The question here is at which share of Ir replaced by Co the density of states near the Fermi level of IrMo (Pmma) reaches 0.899 states/eV per atom, within 0.010 states/eV per atom. We answer it with r2SCAN calculations in VASP. Only the following settings are available for runs: 0, 37.5, 62.5, 75 and 100 %.

Our first setting is 37.5 %, which gives 0.799 states/eV per atom. Since the result falls short and a single run shows no direction, we check 0 % as well. There the value is 0.681 states/eV per atom.

From the last two runs, a linear estimate lands at about 69 %. The closest setting we have is 75 %. There the value is 0.902 states/eV per atom. The result falls within the tolerance, which completes the search.